# Searching among crystals that contain zirconium for a given formation energy

Calculations with LDA, carried out in Quantum ESPRESSO 7.5 for one candidate after another, are used to find which of 12 crystals that contain zirconium has a formation energy of −0.747 eV/atom within 0.100 eV/atom.

The table that follows lists the volume per atom of each candidate, taken from earlier calculations.

```
candidate,structure,volume per atom (Å³)
ZrTaNb2W2,Pmma,17.798
BaZrGe2,Pmn2_1,22.890
ZrTi2C3,I4/mmm,10.720
ZrO2,fluorite,10.595
Zr3TiN4,Pm-3m,11.066
Zr3C2,R3m,15.040
ZrPdGe,half-Heusler,18.414
Ba2ZrTiO6,P4/mmm,13.281
MgZrO3,Amm2,13.722
Zr3Al3NiCu2,P-62m,15.512
ZrTi4N5,R-3m,9.585
ZrSi,Pnma,16.916
```

Among crystals that contain zirconium, a larger volume per atom has mostly gone together with a higher formation energy in earlier results, and the search makes use of this.

A first calculation, for Zr3Al3NiCu2, yields a formation energy of −0.562 eV/atom. Being too high, the value points to a smaller volume per atom. Accordingly, Zr3C2 (15.040 Å³) is calculated next, giving −0.776 eV/atom. This crystal is the one sought, and the search ends after two runs.